At which strain along [111] under uniaxial stress does the volume per atom of ScIn3 (Cu3Au type) reach 22.01 Å³, within 0.02 Å³? PBEsol calculations in VASP 6.6.1 answer this. Calculations are available only at the following settings: -3.6, -2.4, -1.2 and 0 %.

The first run, at -3.6 %, gives 21.79 Å³. It is known that stretching a crystal usually gives it more volume. As the value is too low, the search moves to -2.4 % and obtains 21.89 Å³.

Drawing a straight line through the last two results puts the target near -1.0 %. At -1.2 %, the nearest setting, the value is 22.00 Å³. The result meets the target of 22.01 Å³ within the tolerance, so no further run is needed. The search took three runs.

The following table gives every run in order of execution.

```
strain (%)  volume per atom (Å³)
-3.6                       21.79
-2.4                       21.89
-1.2                       22.00
```